**The biaxial strain in the (001) plane at which Sr3Fe2Br2O5 (I4/mmm) reaches the wanted mean nearest-neighbour distance**

Our aim was to tune the biaxial strain in the (001) plane until the mean nearest-neighbour distance of Sr3Fe2Br2O5 (I4/mmm) came within 0.001 Å of 2.307 Å. All runs were done in the unnamed plane-wave code with PBE+D3(BJ). Our choice was restricted to the settings we could actually run, which were 0, +0.5, +1 and +1.5 %.

The first run, at 0 %, gives 2.303 Å. Since stretching a crystal usually moves its atoms apart and our value was too low, it made sense to try +0.5 % next. That run gave 2.308 Å.

That lies within the tolerance of the target, so no more runs are needed. Interpolated from our runs, the setting for exactly 2.307 Å is about +0.400 %.